At which pressure does the volume per atom of LaScTiBiO6 (Pm) reach 13.821 Å³, within 0.030 Å³? This is determined here through PBEsol calculations in VASP. Only the settings 0, 2, 4 and 6 GPa are accessible to the calculations.

Starting at 0 GPa, the value obtained is 14.069 Å³.

At this stage the result is too high. It is known that pressure lowers the volume per atom. The search therefore moves to 2 GPa, where the value is 13.813 Å³. This lies within the tolerance, and the search ends here.